To find which of 16 crystals that contain aluminium reaches a volume per atom of 25.015 Å³ within 0.600 Å³, calculations with HSE06 in VASP 6.6.1 are made candidate by candidate. Already known for each candidate is the mean atomic mass, given in the following table.

```
candidate	structure	mean atomic mass (u)
AlGaIn3P5	C222_1	60
AlGa2N3	P3m1	35
AlInO3	R3c	38
Al2BP3	Imm2	26
Al3Ga3Sb2As3P	Cm	66
AlAgO2	P6_3/mmc	42
ScAlO3	R-3c	24
ScAlGa4In2As8	Pm	74
Al2GaCd3As3Se3	Cm	77
AlAgS2	P-4m2	50
ScAlO3	R3c	24
AlGa2Ag3S6	P31c	57
Al4CN2O	I-42m	20
Al2CuAuSe4	I-4	79
AlAgTeSe	I2_12_12_1	85
Al2GaAs3	Imm2	58
```

The choice is guided by earlier results for crystals that contain aluminium: in these, a higher mean atomic mass mostly comes with a larger volume per atom. For Al2BP3, the first candidate, the result is 17.183 Å³. That is too low, so a crystal with a higher mean atomic mass comes next: AlAgS2, whose mean atomic mass is 50 u. It gives 21.297 Å³. Linear estimation from the last two results suggests a mean atomic mass of about 72 u. Nearest among those left is ScAlGa4In2As8, with 74 u, which gives 24.970 Å³. Since this is within the tolerance of the target value, this crystal is the one that was looked for, found after three runs.